### Identification of a crystal with a specified minimum direct gap among crystals of space group C2

This section describes a search among 8 crystals of space group C2 for a minimum direct gap of 0.5 eV, with a tolerance of 0.1 eV. Calculations are performed with r2SCAN+rVV10 in VASP 6.6.1, one candidate at a time. The crystal structures used here had been relaxed beforehand with PBE+D3(BJ).

Known values of the mean atomic mass for the candidates are collected in the table below.

| candidate | mean atomic mass (u) |
|---|---|
| InPTe2S2 | 77.52 |
| NbIBrO | 78.93 |
| GaB5Sb3N3 | 44.26 |
| InB5Sb3N3 | 48.01 |
| AlB5As3N3 | 28.98 |
| AlPTe2S2 | 62.88 |
| AlB5P3N3 | 18.00 |
| AlB5Sb3N3 | 40.69 |

Earlier results for crystals of space group C2 show that those with a higher mean atomic mass mostly have a smaller minimum direct gap. This is used to guide the choice of candidates.

The first candidate is InB5Sb3N3, for which a minimum direct gap of 0.7 eV is obtained.

A higher mean atomic mass is sought in the next candidate because the last result lies above the target. This leads to AlPTe2S2, with 62.88 u, which gives 0.7 eV.

The last result exceeds the target. A candidate with a higher mean atomic mass is therefore calculated: InPTe2S2 (77.52 u), which yields 0.6 eV.

This is within the tolerance around the target of 0.5 eV, so this crystal is the one sought. The search is ended after three runs.